Aim of this experiment: find the share of Si replaced by Ge that brings the density of MnFe2Si (Heusler) to 7.93 g/cm³ (tolerance 0.09 g/cm³). Method: PBEsol, as implemented in the unnamed code. Keep in mind that calculations are possible at 0, 33.3, 66.7 and 100 % and at no other settings.

Run 1 is made at 0 %. Result: 7.69 g/cm³. We started at the edge of the range of settings, and the value obtained there falls short of the target. This leaves only one side open. The second step therefore takes 66.7 %, and the calculation returns 8.57 g/cm³. A straight line through the last two runs reaches the target at about 18 %. The nearest available setting is 33.3 %, which gives 8.14 g/cm³. Result of the search: no setting found. Neighbouring settings 0 % and 33.3 % give values on either side of the target of 7.93 g/cm³, and both are outside the tolerance. Closest setting: 33.3 %, at 8.14 g/cm³. Linear estimate for the target: about 18 %.